## Screening crystals of four elements for a target shear modulus

Using MACE-MPA-0 in MACE, I calculate the shear modulus of 16 crystals of four elements one at a time until one reaches 119.51 GPa within 4.00 GPa.

I list below the known volume per atom of the candidates, as obtained in earlier calculations.

| candidate | structure | volume per atom (Å³) |
|---|---|---|
| Ba2NbCoO6 | P4/mmm | 13.918 |
| HfTaGaCo3 | P-6m2 | 13.590 |
| ZrNbWC3 | P3m1 | 11.524 |
| MnFeBi2O6 | R-3 | 12.578 |
| GaIn3Sb3P | Pm | 32.040 |
| Sc2AlInSe6 | R3 | 24.023 |
| HfNbCr2N2 | P4mm | 11.608 |
| BaZr2SnO6 | Cmcm | 15.356 |
| Hf2TiSnO8 | P2 | 13.584 |
| ZrHfNb2O8 | C222 | 13.884 |
| K2MnPI | Ima2 | 33.209 |
| Al4GeSb2Te | I-42m | 28.575 |
| ZrGe2SnO8 | C222 | 12.815 |
| MgCu2SiS4 | P-3m1 | 19.657 |
| LaCo2SiGe | I4mm | 16.635 |
| Sr2TiNbO6 | P4/mmm | 12.991 |

For crystals of four elements, earlier results link a larger volume per atom to a lower value of shear modulus in most cases. I pick candidates with this in mind.

1. My first run is for Sc2AlInSe6, and the result is 22.94 GPa.
2. The result is below the target. Next is HfNbCr2N2, with a smaller volume per atom of 11.608 Å³, which gives 119.45 GPa.

This is the crystal I was looking for, so the search ends here.